Adjusting the biaxial strain in the (0001) plane to reach a set mean nearest-neighbour distance in Ta3Nb5N8 (P3m1)

We sought the biaxial strain in the (0001) plane at which the mean nearest-neighbour distance of Ta3Nb5N8 (P3m1) reaches 2.2654 Å to within 0.0030 Å, using PET-OMat-S calculations in UPET. Runs are available at -3, -1.5, 0, +1.5 and +3 % and at no other settings.

At 0 %, the initial run gave a value of 2.2365 Å. The next setting, +1.5 %, was selected on physical grounds: the value so far was too low, and stretching a crystal usually moves its atoms apart. This run gave 2.2514 Å. The last two results, joined by a straight line, point to about +2.9 %. A calculation at the nearest available setting, +3 %, gave 2.2663 Å. With this value inside the tolerance, the search was concluded.

All of the runs discussed so far are collected in the following table, in the sequence in which they were performed.

```
strain (%),mean nearest-neighbour distance (Å)
0,2.2365
1.5,2.2514
3,2.2663
```